## Adjusting share of As replaced by P to reach a set mean nearest-neighbour distance for GaAs (zinc blende)

Task: find the share of As replaced by P at which the mean nearest-neighbour distance of GaAs (zinc blende) reaches 2.3791 Å, within 0.0050 Å. Calculations use LDA in Quantum ESPRESSO 7.5. Only 0, 25, 50, 75 and 100 % are available as settings for the runs.

Starting at 100 %, the result is 2.3344 Å.

Setting 75 % was chosen next. The first run, at the end of the available range, had given a value below the target, which leaves only settings on one side. The run with 75 % gives 2.3501 Å.

Fitting a straight line to the last two results puts the target near 29 %. A run at 25 %, the nearest available setting, yields 2.3821 Å.

That meets the target of 2.3791 Å within the set tolerance, so no further runs are needed.